At which pressure does the lattice parameter a of Al4InSb5 (R3m) reach 4.46 Å, give or take 0.01 Å? Calculations with PET-OMat-S in UPET can answer that. Runs are possible at 0, 1, 2 and 3 GPa, and at no other settings.

At 3 GPa, the first calculation comes out at 4.37 Å.
With the current value too low, we can use a simple physical fact. Pressure usually shortens the lattice parameters. Following this, the search moves to 2 GPa and obtains 4.40 Å.
The linear estimate from the last two runs is about 0.0 GPa. The nearest setting to that is 0 GPa, and the run there gives 4.46 Å.
This meets the target of 4.46 Å within the tolerance, so no further runs are needed. In all, the search took three runs.

The following table gathers the runs from start to finish, in the order they were made.

| pressure (GPa) | a (Å) |
|---|---|
| 3 | 4.37 |
| 2 | 4.40 |
| 0 | 4.46 |